## A target minimum direct gap among crystals that contain nitrogen

We look for a minimum direct gap of 4.914 eV, within 0.200 eV, among 12 crystals that contain nitrogen. One crystal is calculated at a time. The method is PBE0@PBE, and the program is GPAW 26.7.0. The structures used here come from an earlier relaxation with PBE+D3(BJ). The mean atomic masses of all candidates are known in advance. They are shown below.

```
candidate,structure,mean atomic mass (u)
AlGa2B3N6,Amm2,23.57
AlB5N6,R32,13.76
LiBiNF,R3m,62.23
InB7N8,Cmm2,18.91
AlB7N8,Cmm2,13.42
LiNO3,R3m,13.79
AlBN2,P-3m1,16.45
GaB5P2N4,Amm2,20.15
AlB7P2N6,Cm,15.54
ZrNCl,Pmmn,46.89
InBAsN,P-6m2,53.64
NbAlBr2N2,Pm,51.28
```

The choice of candidate relies on earlier results for crystals that contain nitrogen. In those results, the minimum direct gap is mostly smaller where the mean atomic mass is higher. The search starts with NbAlBr2N2. The result is 3.982 eV. This is too low. So a crystal with a lower mean atomic mass is next: ZrNCl, with 46.89 u. It gives 3.789 eV. ZrNCl did not follow the tendency. Its result is further from the target. The mean atomic mass is not the whole story, and the search goes on. We continue with AlGa2B3N6, whose mean atomic mass is lower at 23.57 u, because the last result is too low. This yields 4.931 eV. This crystal meets the target. No further candidates were checked.